Matching a required band gap among crystals that contain rubidium

Among 12 crystals that contain rubidium, one with a band gap of 1.6 eV to within 0.2 eV is sought. Each candidate in turn is calculated with PBE in GPAW. All structures used here had first been relaxed with PBEsol.

For all candidates, the mean atomic mass is known beforehand. It is listed below.

```
candidate           mean atomic mass (u)
Rb2Ca2BrCl5 (Cmmm)                 50.82
Rb2TeSe4 (C2/m)                    87.77
Rb4NiPtH4 (P4/mmm)                 59.97
Rb2S (Pnma)                        67.67
Rb2Cu2Br3Cl3 (Cm)                  64.41
RbPbI2Br (P4/mmm)                 125.27
RbAuIBr2 (P-1)                    113.83
RbLiTa2O6 (R3m)                    55.03
Rb2SnPbCl6 (P4/m)                  70.95
Rb2MoO4 (C2/m)                     47.27
Rb2Au2IBr5 (P1)                   109.13
CsRbAu2O4 (Amm2)                   84.54
```

For crystals that contain rubidium, previous results indicate that the band gap is mostly smaller where the mean atomic mass is higher. The search uses this to select candidates.

First, RbAuIBr2 is calculated. Its band gap comes out as 0.2 eV. Too low a result calls for a lower mean atomic mass. The choice falls on Rb2TeSe4, whose mean atomic mass is 87.77 u, and it gives 0.8 eV. A straight line through the last two results puts the target at a mean atomic mass of about 53.02 u. Among the crystals left, RbLiTa2O6 comes nearest, with 55.03 u, and it gives 2.6 eV. A straight line through the last two results suggests a mean atomic mass near 73.22 u. Rb2SnPbCl6, at 70.95 u, is the nearest remaining candidate and yields 1.5 eV. This crystal is therefore the one sought, and the search ends.